A target minimum direct gap for In2PO5 (P-1): search over the biaxial strain in the (001) plane

The biaxial strain in the (001) plane is sought at which the minimum direct gap of In2PO5 (P-1) reaches 2.63 eV, within 0.01 eV. This is answered by calculations with PBEsol in VASP 6.6.1. No settings other than -1.5, -1, -0.5 and 0 % can be used for the runs.

The first run is made at 0 %. It gives 2.49 eV. Too low a value was returned by the first run. That run had been made at an extreme setting. For this reason the remaining candidates all lie on one side, and -0.5 % is taken next. The result is 2.56 eV. By a linear estimate, about -1.00 % is needed. This is rounded to -1 %. There, 2.62 eV is obtained. The tolerance is met, so no further runs are needed.

The following table shows all runs described so far. Earlier runs are placed first.

| strain (%) | minimum direct gap (eV) |
|---|---|
| 0 | 2.49 |
| -0.5 | 2.56 |
| -1 | 2.62 |